The question is at which biaxial strain in the (10-10) plane the maximum atomic spin moment of LaCrGe3 (P6_3/mmc) reaches 1.47 μB, within 0.01 μB. Calculations with PBEsol in VASP answer it. Values can be obtained at -3, -1.5, 0, +1.5 and +3 %, but not in between.

The first setting is +3 %. It gives 1.54 μB.

Too high a result at the end of the range leaves only one direction open. The first run gave such a result. The next run therefore uses +1.5 %. It yields 1.47 μB.

This meets the target of 1.47 μB within the tolerance. The search is complete.